This section finds the biaxial strain in the (010) plane at which the density of AlGa3As3P (Cm) comes to 4.584 g/cm³, within 0.010 g/cm³, using calculations with r2SCAN in VASP. Calculations are available only at 0, +0.8, +1.6 and +2.4 %.

The search begins at 0 %, which gives 4.614 g/cm³.

So far the value is too high. It is known that stretching a crystal usually lowers its density, and this points to +0.8 % as the next setting. The calculation there gives 4.560 g/cm³.

No available setting meets the target of 4.584 g/cm³. Its value lies between the results for the neighbouring settings 0 % and +0.8 %, but both miss the tolerance. The nearest is +0.8 %, at 4.560 g/cm³, and a linear interpolation places the target at about +0.44 %.